**Which of the crystals of four elements has the wanted energy of the first bright exciton**

The question is which of the 10 crystals of four elements reaches an energy of the first bright exciton of 4.383 eV within 0.030 eV. Each candidate gets its own calculation with G0W0+BSE in VASP 6.6.1. All calculations start from structures relaxed with HSE06. The mean atomic mass of each candidate is already known:

| candidate | mean atomic mass (u) |
|---|---|
| Ca2Ti2SO5 (Fmm2) | 29 |
| Sc3In3WO12 (R3) | 45 |
| BaZrAl2O6 (R32) | 38 |
| NaLiTa2O6 (R3) | 49 |
| BaSnPbO4 (Cmc2_1) | 75 |
| Li8GeSnO8 (Amm2) | 21 |
| Li8TiSnO8 (Amm2) | 19 |
| Ti2SnPbO6 (I4mm) | 52 |
| Zr2SiGeO8 (I-4m2) | 34 |
| Sc3Ga3WO12 (R3) | 38 |

The candidates are crystals of four elements. In earlier results for such crystals, a higher mean atomic mass mostly went with a lower energy of the first bright exciton. This rule guides the search.

1. The search starts with Sc3Ga3WO12, whose energy of the first bright exciton is 4.743 eV.
2. Since this exceeds the target, the search moves to a higher mean atomic mass. Sc3In3WO12 has 45 u and gives 4.377 eV.

This is the crystal sought. The search took two runs.